The question is which of 15 crystals with the fluorite structure has a volume per atom of 23.36 Å³, within 0.80 Å³. I calculated the volume per atom one candidate at a time with PBEsol in VASP. Here are the candidates with their known mean atomic mass:

```
candidate  mean atomic mass (u)
MoH2                       32.7
WSe2                      113.9
TcP2                       53.0
SrCl2                      52.8
RhO2                       45.0
BaF2                       58.4
AgO2                       46.6
MgI2                       92.7
BeH2                        3.7
SiGe2                      57.8
CdSe2                      90.1
CuO2                       31.8
PtSb2                     146.2
CaF2                       26.0
TcN2                       41.7
```

Earlier results for crystals with the fluorite structure suggest that the volume per atom is mostly larger when the mean atomic mass is higher. That guided my choice.

The first candidate is BaF2, and its volume per atom comes out as 19.63 Å³.

That is too low. The next candidate has a higher mean atomic mass. It is CdSe2, at 90.1 u, and it gives 23.93 Å³.

So this crystal is the answer, after two runs.